Calculations in SIESTA with LDA give the Fermi velocity of one candidate at a time. The search covers 8 crystals of space group I-4m2. The target is 3.12 ×10⁵ m/s, within 0.30 ×10⁵ m/s. Structure relaxation was done separately, with PBE.

Each candidate comes with a known mean atomic mass:

| candidate | mean atomic mass (u) |
|---|---|
| SnPb | 163.0 |
| GaSn | 94.2 |
| GePb | 139.9 |
| TaAl2Ni | 73.4 |
| NbAl2Ni | 51.4 |
| SiPb | 117.6 |
| GaPb | 138.5 |
| MnFeNi2 | 57.0 |

For crystals of space group I-4m2, earlier results help. When the mean atomic mass is higher, the Fermi velocity is mostly higher as well. The choice follows this trend.

We start with GaPb. The result is 10.08 ×10⁵ m/s. The value is above the target. Next is TaAl2Ni, with a lower mean atomic mass of 73.4 u. It gives 3.20 ×10⁵ m/s. The result matches 3.12 ×10⁵ m/s within the tolerance. The search among the crystals stops here.